# Which of the crystals of space group P4/mmm that contain palladium has the mean nearest-neighbour distance I need

Goal: find which of 10 crystals of space group P4/mmm that contain palladium comes to a mean nearest-neighbour distance of 2.6412 Å, within 0.0200 Å. I ran PBEsol in Quantum ESPRESSO, one candidate after another.

For each candidate the mean atomic mass is already known and given here.

\begin{tabular}{lr}
\hline
candidate & mean atomic mass (u) \\
\hline
CoPdSi4 & 46 \\
Fe2Ni2Pd5Si & 79 \\
Mg2ZnPd & 55 \\
Mn2Pd5Pt & 105 \\
Fe2CoPd5 & 88 \\
LaPd2Pb & 140 \\
Co3Pd & 71 \\
HfAlPd2 & 105 \\
Y2InPdPb4 & 153 \\
VPd & 79 \\
\hline
\end{tabular}

Among crystals of space group P4/mmm that contain palladium, a higher mean atomic mass has mostly gone with a larger mean nearest-neighbour distance in earlier results, so I let that guide which candidate to try. For Mn2Pd5Pt, the first one I calculated, the mean nearest-neighbour distance is 2.7250 Å. Since the result is above the target, I picked Fe2CoPd5, with a lower mean atomic mass of 88 u. Its result is 2.6525 Å. That is close enough to 2.6412 Å, so the search ends with this crystal.